# Adjusting the pressure to obtain a chosen maximum zone-centre phonon frequency without LO shift for Li2HfF6 (P-31m)

Using the unnamed code with PBEsol, runs at several settings were made to find the pressure at which the maximum zone-centre phonon frequency without LO shift of Li2HfF6 (P-31m) is 624.5 cm⁻¹, within 2.0 cm⁻¹. Only the settings 0, 3, 6 and 9 GPa were available for the runs.

I started with a run at 0 GPa, which gives 580.1 cm⁻¹. A value below the target was obtained in the first run, which used a setting at one end of the range. The search is therefore continued on the one remaining side, with 6 GPa. The result is 611.0 cm⁻¹. Drawing a straight line through the last two results, the target would be reached at about 8.6 GPa. The closest setting available is 9 GPa, and it gives 624.7 cm⁻¹. As this falls within the allowed deviation from 624.5 cm⁻¹, the search stopped here, having taken three runs in total.

For reference, every run from this search is collected in the following table, in the order they were made.

\begin{tabular}{lr}
\hline
pressure (GPa) & max. phonon at Γ, no LO shift (cm⁻¹) \\
\hline
0 & 580.1 \\
6 & 611.0 \\
9 & 624.7 \\
\hline
\end{tabular}